## Search over strain along [1-100] under uniaxial stress for a target band gap in MgSiO3 (R3c)

For MgSiO3 (R3c), the strain along [1-100] under uniaxial stress was sought at which the band gap equalled 7.58 eV to within 0.01 eV. All runs used HSE06@PBE in GPAW. The geometries used were taken from prior relaxations with PBEsol. Only the settings -2.4, -1.6, -0.8 and 0 % were available for runs.

At 0 %, the initial run yielded 7.45 eV. The initial setting was at one end of the range, and the result was too low. All remaining candidates lay on one side of it. The next run used −0.8 % and gave 7.50 eV. A linear estimate from the last two results put the target at about −2.08 %. The run was made at −2.4 %, the closest setting, and gave 7.58 eV. The tolerance was met, and the search ended here.

A complete log of the runs, in order of execution, follows.

| strain (%) | band gap (eV) |
|---|---|
| 0 | 7.45 |
| −0.8 | 7.50 |
| −2.4 | 7.58 |